Goal: find the pressure that gives LaPb3 (Cu3Au type) an elastic constant C11 of 68.48 GPa, to within 2.00 GPa. Each run is a PET-OMAD-S calculation in UPET. Calculations exist for 0, 2, 4 and 8 GPa and for no other settings.

Starting at 0 GPa yields 47.96 GPa. After a first run at the end of the range that came out too low, only one direction is left. 4 GPa gives 67.24 GPa. The value is close enough. The search ends after two runs.